## Finding the biaxial strain in the (110) plane at which ZrTiN2 (P4/mmm) reached a chosen density

The task was to find the biaxial strain in the (110) plane that brought the density of ZrTiN2 (P4/mmm) to 6.216 g/cm³, within 0.010 g/cm³. Each run was a PBE calculation done in CP2K. We could only run calculations at -1, -0.5, 0, +0.5 and +1 %, so we limited the search to these settings.

Our first run was at 0 %. It gave 6.309 g/cm³.

We were too high at this stage. Since stretching a crystal usually lowers its density, we moved to +0.5 %, on the side that should correct this. That run gave 6.259 g/cm³.

Using a linear estimate from the last two runs, we expected the target at about +0.93 %. The run at +1 %, the nearest available setting, gave 6.210 g/cm³.

This met the target of 6.216 g/cm³ within the tolerance, so we stopped.